Using MACE-MPA-0 in MACE, we look for the share of Sr replaced by Ca that brings the density of Sr2AsH (P4/mmm) to 2.927 g/cm³, with a tolerance of 0.050 g/cm³. The available settings are limited to 0, 25, 50, 75 and 100 %.

We start at 25 % and get 3.746 g/cm³.
That is too high, and a single run doesn't tell us which way to go, so a second run is made at 75 %. It gives 3.241 g/cm³.
The last step went the right way but not far enough, so we go on to 100 %. It gives 2.958 g/cm³.
The result is close enough to the target, so we are done after three runs.

Here is a summary of all the runs above, kept in the order in which they were carried out.

| share replaced (%) | density (g/cm³) |
|---|---|
| 25 | 3.746 |
| 75 | 3.241 |
| 100 | 2.958 |